### Search for a target longitudinal speed of sound among crystals that contain carbon

The question was which of 11 crystals that contain carbon had a longitudinal speed of sound of 8.36 km/s, within 0.10 km/s. I calculated the longitudinal speed of sound for one candidate at a time with PBEsol in the unnamed code.

The volume per atom of each candidate was already known from earlier calculations:

| candidate | volume per atom (Å³) |
|---|---|
| VCrCN (P4/mmm) | 8.393 |
| HfAlWC (P-6m2) | 14.427 |
| Ti4InSnC2 (P-6m2) | 14.605 |
| TiWC (P3m1) | 12.298 |
| HfV3C4 (Pm-3m) | 9.659 |
| Hf2TaC2N (P3m1) | 11.568 |
| Hf2NbCN2 (P3m1) | 11.354 |
| V3Al2WC2 (P3m1) | 12.057 |
| Mn2FeAs6C6 (P-31m) | 19.471 |
| NbVCO (P3m1) | 9.860 |
| HfNbSiC (P4/mmm) | 14.576 |

I relied on a trend seen in earlier results for crystals that contain carbon: a larger volume per atom mostly came with a lower longitudinal speed of sound.

The first candidate was Hf2NbCN2, and its longitudinal speed of sound came out as 6.64 km/s. The result fell short, so the next pick was VCrCN, which has a smaller volume per atom (8.393 Å³). That gave 9.01 km/s. A linear estimate from the previous two results put the target at a volume per atom near 9.205 Å³. Next was HfV3C4, whose volume per atom of 9.659 Å³ was the closest left, and it came out at 8.31 km/s. The result was within the tolerance, so the search among the crystals ended here after three runs.